## How the biaxial strain in the (001) plane sets the density of Sr2AsH (P4/mmm)

Using VASP 6.6.1 with PBE, we search for the biaxial strain in the (001) plane at which the density of Sr2AsH (P4/mmm) comes to 4.02 g/cm³ within 0.02 g/cm³. Runs can be carried out at -3, -2, -1 and 0 % but not in between or beyond these settings.

The search begins at 0 %, with a result of 3.90 g/cm³. It is well established that stretching a crystal usually lowers its density. With the current value too low, the sensible next choice is −2 %, and it yields 4.05 g/cm³.

Because the target sits between the values at −2 % and 0 %, we choose −1 % next and obtain 3.97 g/cm³. The search ends without a setting that meets the tolerance. The target of 4.02 g/cm³ lies between the results for −2 % and −1 %, two neighbouring settings, but neither is close enough. The nearer of the two is −2 %, with 4.05 g/cm³, and a straight line between the two results reaches the target at about −1.6 %.